Among 11 crystals of two elements, we want one whose entropy at 298 K is 19 J/(K·mol of atoms), within 1 J/(K·mol of atoms). The entropy at 298 K is calculated for each candidate in turn, with PBEsol in VASP. The volume per atom for each candidate is already known from earlier calculations:

| candidate | structure | volume per atom (Å³) |
|---|---|---|
| AlCu | Pmmn | 13.225 |
| YSe | rock salt | 23.044 |
| CaSi2 | CdI2 type | 20.885 |
| RbI | CsCl type | 41.325 |
| TaAu | P4/mmm | 16.962 |
| Al3Cu | I4/mmm | 14.795 |
| Al2Os | I4/mmm | 13.781 |
| NbC | WC type | 11.335 |
| ZnNi | P4/mmm | 11.497 |
| LaNi2 | cubic Laves | 15.775 |
| TaRu3 | Cu3Au type | 14.320 |

The choice is guided by earlier results for crystals of two elements, where a larger volume per atom usually came with a higher entropy at 298 K.

For the first candidate, Al2Os, the entropy at 298 K is 23 J/(K·mol of atoms). Above target, so on to NbC, where the volume per atom is smaller (11.335 Å³). It gives 19 J/(K·mol of atoms). The search ends here after two runs: NbC gives 19 J/(K·mol of atoms), within tolerance of the target of 19 J/(K·mol of atoms).